This section determines, by PET-MAD-S 1.6 calculations in UPET 0.3.1, the pressure for which the mean nearest-neighbour distance of AlRh (CsCl type) is 2.5464 Å, within 0.0020 Å. Calculations can be carried out only at the following settings: 0, 2.5, 5, 7.5 and 10 GPa.

The search begins at 0 GPa, where the result is 2.5814 Å.

At this stage the result was too high. It is known that pressure usually brings the atoms closer together. Accordingly, the search moved to 2.5 GPa, where the calculated value was 2.5693 Å.

A straight line through the last two runs reaches the target at about 7.2 GPa. The nearest available setting, 7.5 GPa, gives 2.5472 Å.

As this is within the tolerance of the target value, no further runs were made. The search required three runs.